Which of the 10 crystals of three elements has a cohesive energy of 5.41 eV/atom, to within 0.10 eV/atom? Calculations with r2SCAN in VASP answer this, taking one candidate at a time. The mean atomic mass of each candidate, known beforehand, is given in the table.

```
candidate,mean atomic mass (u)
B4AsP3 (Cm),26
LiAlO2 (R3m),16
MgCN2 (R-3m),16
Si4SnC5 (P3m1),29
Ca2SiO4 (I4/mmm),25
Li9SbAs2 (Immm),28
TeSO6 (R-3),32
SrPbO2 (P4/mmm),82
Be4S3O (P-43m),19
InAlN2 (P-4m2),42
```

Earlier results for crystals of three elements show that those with a higher mean atomic mass mostly have a lower cohesive energy. This guides the choice of the next candidate.

Starting with InAlN2, the calculated cohesive energy is 4.67 eV/atom.

Too low. Next: Li9SbAs2, with a lower mean atomic mass (28 u). Result: 2.64 eV/atom.

For Li9SbAs2 the value departs from the target against the expected trend. Factors other than the mean atomic mass evidently contribute, and the search proceeds. Since the value lies below the target, LiAlO2 is chosen for its lower mean atomic mass of 16 u. It yields 5.38 eV/atom.

The tolerance is met, and this crystal is the one looked for. The search took three runs.